Goal: find which of 17 crystals of space group C222 has a density of 4.701 g/cm³, within 0.200 g/cm³. The density is calculated for one candidate at a time with PET-OMAD-S in UPET 0.3.1.

The table gives the mean atomic mass of each candidate, known in advance.

| candidate | mean atomic mass (u) |
|---|---|
| Al4GaInP6 | 39.86 |
| HfV2Si6 | 49.88 |
| Al6SbAsP4 | 40.21 |
| Sc4Cu2AsPSe4 | 60.72 |
| Ti2GeO6 | 29.37 |
| HfTa2Si6 | 78.77 |
| In4Cu2AsPSe4 | 84.01 |
| TaNb3O8 | 48.97 |
| HfNb2Si6 | 59.20 |
| Zr2HfTiO8 | 44.73 |
| La3ScSi4Ge4 | 72.05 |
| W2MoSi6 | 70.24 |
| Zr3TiO8 | 37.46 |
| ZrTi3Si8 | 38.29 |
| Ti8CN3 | 36.41 |
| AlGa2In2Sb5 | 100.49 |
| Ti2WGe6 | 79.48 |

For crystals of space group C222, earlier calculations found a higher density mostly where the mean atomic mass is higher. The next candidate is picked on that basis.

1. First candidate: Ti2WGe6, with a density of 8.683 g/cm³.
2. Since the value is too high, Zr3TiO8 is tried next for its lower mean atomic mass of 37.46 u. It gives 4.629 g/cm³.

Found after two runs: this crystal is within the tolerance of the target value.